This section searches 11 crystals that contain tellurium for a minimum direct gap of 1.456 eV, within 0.090 eV. Calculations are done individually with VASP, using PBE+rVV10L. The input structures were relaxed with PBEsol prior to this work.

The mean atomic mass of each candidate is already known and is listed below.

| candidate | structure | mean atomic mass (u) |
|---|---|---|
| BaTe | rock salt | 132.5 |
| Mg2TeS | P3m1 | 52.1 |
| NaAuTe4 | P2/c | 121.7 |
| Zn4TeSe2S | Pm | 72.4 |
| Mg4TeSe2S | Pm | 51.9 |
| TaNbCu6Te8 | P-42m | 104.7 |
| Cd4TeSe2S | Pm | 95.9 |
| PbTe2O5 | P2_1/c | 67.8 |
| Pb3Te2Se | I4/mmm | 159.3 |
| Zn2TeS | P3m1 | 72.6 |
| Li2ZrTeO6 | R3 | 32.9 |

In earlier results for crystals that contain tellurium, mean atomic mass and minimum direct gap mostly change in opposite directions. Candidates are chosen accordingly. First run: Zn2TeS, with a minimum direct gap of 0.292 eV. Too low. Moving to a lower mean atomic mass, the next run is Li2ZrTeO6 (mean atomic mass 32.9 u), with a result of 3.301 eV. The linear estimate is a mean atomic mass of about 57.2 u. Among the candidates not yet calculated, Mg2TeS is closest with 52.1 u. It gives 1.485 eV. This is the required crystal. The search is complete after three runs.